### Tuning the mean nearest-neighbour distance of MgCO3 (R-3c) by biaxial strain in the (0001) plane

At which biaxial strain in the (0001) plane does the mean nearest-neighbour distance of MgCO3 (R-3c) come to 1.4479 Å, within 0.0004 Å? We answer this with calculations using PET-MAD-S 1.6+D3(BJ) in UPET 0.3.1. We restrict the calculations to the settings -1, -0.5, 0, +0.5 and +1 %, since the setup admits no others.

Starting at 0 %, we find 1.4449 Å. So far the value is too low. We know that stretching a crystal usually moves its atoms apart. The next run therefore uses +1 % and returns 1.4491 Å. A linear estimate from the last two runs places the target near +0.71 %. We run at +0.5 %, the closest setting available, and obtain 1.4470 Å. The target of 1.4479 Å lies between the results for the neighbouring settings +0.5 % and +1 %, but neither result falls within the tolerance. The closest is +0.5 % with 1.4470 Å. A straight line between the two results reaches the target at about +0.71 %.